Among 11 crystals that contain arsenic, I looked for one with a volume per atom of 15.3 Å³, within 0.4 Å³. I calculated the volume per atom with MACE-MPA-0 in MACE, one candidate at a time.

Each candidate is listed below with its mean atomic mass, known in advance.

```
candidate,structure,mean atomic mass (u)
GaIn5AsN5,Cm,65.7
GdAs,NiAs type,116.1
Ga4SbAs3,Cm,78.2
Ga2BiAs,R3m,105.8
Pt3As2Se2,I2_13,127.6
AlGa4As5,I-4,68.0
B4SbAsP2,Cm,37.7
Ca2Si2AsP2Cl3,Cm,38.0
Ga7As3PN3,R3m,56.1
AlInAsP,P3m1,61.9
AsPO5,Cc,26.6
```

Among crystals that contain arsenic, the earlier calculations mostly pair a higher mean atomic mass with a larger volume per atom. I applied this rule only to crystals that contain arsenic when choosing the next candidate.

For the first candidate, Ga7As3PN3, I obtained 17.9 Å³. That is too high, so I moved to a crystal with a lower mean atomic mass: Ca2Si2AsP2Cl3, at 38.0 u. It gave 25.2 Å³. Ca2Si2AsP2Cl3 did not follow the rule of thumb: its result moved away from the target. So the mean atomic mass is only part of the picture, and the search continued. To bring the value down, I turned to a crystal with a lower mean atomic mass. That was AsPO5, at 26.6 u, which gave 15.3 Å³. Since this result is within the tolerance, I stopped here. This is the crystal the search was for.